I look for the pressure that gives Sc2AlInO6 (R3) a density of 5.090 g/cm³, within 0.008 g/cm³. Method: PBEsol, run in Quantum ESPRESSO 7.5. Runs are possible at 0, 2, 4 and 6 GPa only.

The first run, at 2 GPa, gives 4.992 g/cm³. So far the result is too low. I know that pressure raises the density. That points to 6 GPa, and there I got 5.091 g/cm³. This result is within the tolerance, so no further runs are needed.